Which of the 12 films that contain lithium reaches an ionisation energy of 7.2 eV, within 0.1 eV, follows from calculations with PBEsol+D3(BJ) in GPAW, run for one candidate at a time. The geometries rest on a prior relaxation with PBEsol, a different method from the one used for the values.

The table below lists the band gap for each candidate, taken from earlier calculations.

```
candidate       crystal structure                    film  band gap (eV)
LiZnP(110)                      –  8 Å, Li at the surface          1.276
LiGaO2(001)              P4_12_12                   9.6 Å          2.704
NaLiH4N2(010)                Fdd2                   6.3 Å          2.257
LiAlO2(001)              P4_12_12                   9.4 Å          3.826
Li2BrCl(11-20)                  –  8 Å, Cl at the surface          5.303
Li2BrF(11-20)                   –   8 Å, F at the surface          4.875
LiMgN(101)               P4_2/mmc                  11.5 Å          1.280
LiInSe2(110)                I-42d                   8.4 Å          1.868
KLiZnS2(100)                I-4m2                   7.8 Å          2.622
Li5BrCl4(010)                Immm                  10.3 Å          5.181
LiBr(11-20)                     –  8 Å, Br at the surface          5.044
Li2IBr(11-20)                   –   8 Å, I at the surface          4.551
```

Earlier results for films that contain lithium show that those with a larger band gap mostly have a higher ionisation energy. This guides the choice of candidates.

The search starts with Li5BrCl4(010), whose ionisation energy comes out at 6.1 eV.

That is too low, so the next candidate has a larger band gap: Li2BrCl(11-20), with a band gap of 5.303 eV. It gives 7.2 eV.

The crystal therefore fits the target, which ends the search.